This section determines, by PBE calculations in Elk 10.4.9, the shear strain between [110] and [001] for which the product of resistivity and mean free path of Pt (fcc) is 3.497 ×10⁻¹⁶ Ω m², within 0.007 ×10⁻¹⁶ Ω m². The crystal structures were relaxed beforehand with PBEsol, a different method from the one used for these values. The setting can take only the values 0, +1.2, +2.4 and +3.6 %, and no others are available for calculation.

The initial run is made at 0 % and gives 3.454 ×10⁻¹⁶ Ω m². The value from the first run was too low, and that run already used an extreme setting. So the search can only go one way. +2.4 % comes next and gives 3.562 ×10⁻¹⁶ Ω m². A linear estimate from the last two runs places the target near +1.0 %. The closest available setting is +1.2 %, which gives 3.498 ×10⁻¹⁶ Ω m². As this is within the tolerance of the target value, no further runs were made. The search required three runs.